Calculations with r2SCAN in VASP 6.6.1 are made, candidate by candidate, to find which of 11 films that contain fluorine reaches an electron affinity of 0.8 eV within 0.2 eV. For each candidate, the band gap has been obtained in earlier calculations. The values are as follows.

\begin{tabular}{lrrr}
\hline
candidate & crystal structure & film & band gap (eV) \\
\hline
KSrCO3F(11-20) & P-6m2 & 13.1 Å & 4.275 \\
ThNa2F6(10-10) & P-62m & 10.4 Å & 7.247 \\
H4NF(10-10) & P6\_3mc & 3.8 Å & 6.482 \\
LaSeF(11-20) & P6\_3/mmc & 4.2 Å & 2.325 \\
K2TiF6(10-10) & P-3m1 & 19.8 Å & 5.443 \\
BaSrF4(100) & P4/nmm & 8.4 Å & 6.313 \\
NaMoF6(001) & Fm-3m & 8.3 Å & 0.548 \\
ZnF2(110) & rutile & 10.2 Å & 3.713 \\
Cs2SiF6(110) & Fm-3m & 12.5 Å & 7.479 \\
CaZnBiF(100) & P4/nmm & 4.2 Å & 0.443 \\
Li2TiF6(001) & P4\_2/mnm & 9.1 Å & 5.190 \\
\hline
\end{tabular}

A trend is known from earlier results for films that contain fluorine: a larger band gap mostly goes with a smaller electron affinity. It is applied here to guide the choice. The first candidate is NaMoF6(001), with a calculated electron affinity of 5.6 eV. A larger band gap is sought because the last value is too high. The candidate ThNa2F6(10-10) (7.247 eV) is taken and gives 1.1 eV. As the last value lies above the target, Cs2SiF6(110), with a larger band gap of 7.479 eV, follows. It yields 0.7 eV. This result is close enough to 0.8 eV, and the crystal is taken as the one sought. In total, three runs were made.